**Screening crystals that contain gallium for band gap**

Calculations with LDA in GPAW 26.7.0, carried out for one candidate at a time, are used to find which of 12 crystals that contain gallium has a band gap of 0.994 eV within 0.080 eV. All structures had been relaxed with r2SCAN prior to the calculations reported here.

The mean atomic mass of each candidate is already known and is listed below.

```
candidate     structure  mean atomic mass (u)
ScAl2Ga2InN6         Cm                  36.4
ScGa5N6              R3                  39.8
Ga2TeS             R-3m                  74.8
ScGa2N3            Immm                  37.7
GaIn3Te2S4           Cm                  79.8
Ga3InAs4           Amm2                  78.0
Ga6In2SbAsP6         P1                  64.4
Al2GaInSb4        P-42m                  90.7
HfGa2            P6/mmm                 106.0
GaInP2            P-4m2                  61.6
GaInCdS4           Ama2                  60.7
ZnGaCuSe3            Cm                  72.6
```

Earlier results for crystals that contain gallium show that those with a higher mean atomic mass mostly have a smaller band gap. This trend guides the choice of candidates. Calculated first, Ga3InAs4 has a band gap of 0.000 eV. The value lies below the target. The search therefore moves to GaInCdS4, with a lower mean atomic mass of 60.7 u, and obtains 1.024 eV. The result matches the target of 0.994 eV within the tolerance, so this is the crystal that was looked for.